### Search over share of Bi replaced by Sn for a chosen lattice parameter a of PdBi2 (C2/m)

Target: a lattice parameter a of 12.936 Å for PdBi2 (C2/m), within 0.005 Å. Calculations with PBE in the unnamed plane-wave code search over share of Bi replaced by Sn. Only the settings 0, 4.17, 6.25 and 12.5 % are available for runs.

Starting at 4.17 % gives 12.894 Å.

That is too low, and one run does not show which way to go. A second run at 12.5 % gives 12.843 Å.

The last step went the wrong way, so 0 %, on the other side, is next. It gives 12.938 Å.

That meets the target of 12.936 Å within tolerance. The search stops here, after three runs.

Run log, in the order the calculations were made:

| share replaced (%) | a (Å) |
|---|---|
| 4.17 | 12.894 |
| 12.5 | 12.843 |
| 0 | 12.938 |